Which of 15 crystals that contain aluminium has a formation energy of -1.59 eV/atom, within 0.06 eV/atom? To find out, we run PBEsol calculations in Quantum ESPRESSO, one candidate per run. Here is the volume per atom for every candidate, taken from earlier calculations:

```
candidate      structure  volume per atom (Å³)
Al3Ag              P-6m2                16.321
Al4CuRh5          P4/mmm                13.010
Al3P2N              Imm2                16.439
AlGa2InBi2As2         Pm                28.363
MgAl2S4           spinel                18.691
Ti3AlO6               R3                 9.819
AlGaHg2O4          P-3m1                12.546
Al2CuRh           P4/mmm                13.044
NbAl2Ir            I-4m2                15.100
AlIn5Sb6            P3m1                33.616
AlNiAgPt            Pmmm                13.780
Al4As2PN           P-42m                18.382
Al3InSb2As2         Fmm2                27.080
Sc2AlGaS5O            Cm                18.152
TiAlCoPt            Pmmm                13.467
```

Going by earlier results for crystals that contain aluminium, those whose volume per atom is larger mostly have a formation energy that is higher. That steers the next pick. Starting with Al2CuRh, we get a formation energy of -0.65 eV/atom. The result exceeds the target, and the search turns to a smaller volume per atom. The choice is Ti3AlO6, at 9.819 Å³, which yields -2.97 eV/atom. Drawing a straight line through these two points, the target falls near a volume per atom of 11.737 Å³. Closest among the remaining crystals is AlGaHg2O4 (12.546 Å³), which gives -1.55 eV/atom. That matches -1.59 eV/atom, so the search ends here after three runs.